**Which of the films with (11-20) faces reaches a given ionisation energy**

We calculate the ionisation energy of 8 films with (11-20) faces one by one with PW91 in SIESTA 5.4.2 until one reaches 5.07 eV within 0.04 eV. For the structures, we rely on a prior relaxation with PBEsol. The table below collects the band gap of every candidate from earlier calculations.

```
candidate           crystal structure             film  band gap (eV)
Ga2AsN(11-20)                    P3m1            5.4 Å           0.61
Cd4HgTe5(11-20)                   R3m            9.2 Å           1.46
Mg2Zn3Se2S3(11-20)                R3m            5.9 Å           2.98
Si(11-20)                    P6_3/mmc  9.6 Å, H-capped           1.38
KNaI2(11-20)                     R-3m            4.7 Å           4.04
Cd5SeS4(11-20)                    R3m            8.3 Å           1.83
CdGeN2(11-20)                    P3m1            6.6 Å           0.26
TiSiC2(11-20)                  P6_3mc            8.1 Å           0.60
```

The choice follows a trend from earlier results for films with (11-20) faces: where the band gap is larger, the ionisation energy is mostly higher as well.

The search starts at Cd5SeS4(11-20), whose ionisation energy is 5.86 eV. We continue with CdGeN2(11-20), whose band gap is smaller at 0.26 eV, because the last result is too high. This yields 5.07 eV. With this value within the tolerance, the search has found its crystal after two runs.